The aim is to identify which of 15 crystals that contain magnesium has a lattice thermal conductivity at 300 K of 5.74 W/(m K), within 1.00 W/(m K). The lattice thermal conductivity at 300 K is calculated for one candidate at a time with PBEsol in Quantum ESPRESSO 7.5. The Debye temperature of each candidate is known from earlier calculations and is listed below.

```
candidate         structure  elastic Debye temperature (K)
MgS               rock salt                          574.1
KMgF3      cubic perovskite                          546.7
MgPbSe2                R-3m                          246.0
Mg2ZnO3              I4/mmm                          733.7
MgZn2O3               I-4m2                          432.6
MgTe               wurtzite                          178.7
MgCdTe2               P-4m2                          168.2
NaMgAs               P4/nmm                          310.1
MgCdS2                 P3m1                          256.7
MgCO3                  R-3c                          736.7
LiMgP          half-Heusler                          594.0
K2MgF4               I4/mmm                          418.1
MgCdSe2                R-3m                          300.4
MgGeN2                I-42d                          617.0
MgSe               wurtzite                          237.3
```

In earlier results for crystals that contain magnesium, the Debye temperature and the lattice thermal conductivity at 300 K mostly rise together: a higher Debye temperature goes with a higher lattice thermal conductivity at 300 K. This trend is used in selecting the next candidate.

Mg2ZnO3 was calculated first and yielded 17.88 W/(m K). To bring the value down, the search moved to a lower Debye temperature: LiMgP, with 594.0 K, gave 10.93 W/(m K). Joining the last two results by a straight line, the target corresponds to a Debye temperature of approximately 489.7 K. The calculation for KMgF3, the nearest remaining candidate at 546.7 K, gave 5.77 W/(m K). The value falls within the tolerance, so the search was stopped at this crystal.